### Screening crystals of space group P-3m1 for a target phonon-limited resistivity at 300 K

Which of these 9 crystals of space group P-3m1 has a phonon-limited resistivity at 300 K of 20 μΩ cm, within 1 μΩ cm? The phonon-limited resistivity at 300 K is calculated with PBEsol in the unnamed plane-wave code, one candidate at a time.

Earlier calculations already give the Drude plasma energy for every candidate, as listed here.

| candidate | Drude plasma energy (eV) |
|---|---|
| HfNb2CN2 | 7.2 |
| In2CuAg | 8.4 |
| Zr2TaC2N | 5.9 |
| InAuPd2 | 5.9 |
| Hf2TaC2N | 5.9 |
| LaCd2Ge2 | 4.7 |
| Ti2TaC2N | 6.3 |
| NiPdSn2 | 6.9 |
| ZrTi | 3.3 |

For crystals of space group P-3m1, earlier results point to a simple pattern: the Drude plasma energy and the phonon-limited resistivity at 300 K tend to move in opposite directions. A higher Drude plasma energy mostly means a lower phonon-limited resistivity at 300 K, and the choice follows from that. The first candidate is Zr2TaC2N, and its phonon-limited resistivity at 300 K comes out as 18 μΩ cm. Since the result is below the target, a crystal with a lower Drude plasma energy comes next. LaCd2Ge2, at 4.7 eV, gives 19 μΩ cm. This crystal is within the tolerance, and the search is complete.